Finding a crystal with a set elastic constant C11 among crystals with the zinc-blende structure

The search covers 15 crystals with the zinc-blende structure. Target: an elastic constant C11 of 163.69 GPa, within 10.00 GPa. Each candidate is calculated in turn, with r2SCAN+D4 in VASP. Known values of the mean nearest-neighbour distance, from earlier calculations, are as follows:

```
candidate,mean nearest-neighbour distance (Å)
ZnSe,2.4432
MgTe,2.7872
AlP,2.3624
BeS,2.1029
BeO,1.6416
BeSe,2.2299
BeTe,2.4421
MgS,2.4399
AlN,1.8860
BN,1.5616
GaSb,2.6449
CdTe,2.8276
MgO,1.9691
MgSe,2.5635
InP,2.5482
```

Earlier results cover crystals with the zinc-blende structure. In these, the elastic constant C11 is mostly lower where the mean nearest-neighbour distance is larger. The search uses this as a guide. The first candidate is GaSb. Its elastic constant C11 comes out at 85.19 GPa. The result is too low. Next is ZnSe, with a smaller mean nearest-neighbour distance (2.4432 Å). It gives 90.76 GPa. Too low. AlP, with a smaller mean nearest-neighbour distance of 2.3624 Å, comes next. It yields 139.61 GPa. By a linear estimate, the target lies near a mean nearest-neighbour distance of 2.3226 Å. The next candidate is BeSe (2.2299 Å), the closest left. It gives 136.40 GPa. BeSe breaks the rule of thumb. Its result lies further from the target. So the mean nearest-neighbour distance is not all that counts. We need a higher value and therefore a smaller mean nearest-neighbour distance. The next candidate, BeS (2.1029 Å), yields 166.93 GPa. This is the crystal sought. The search ends.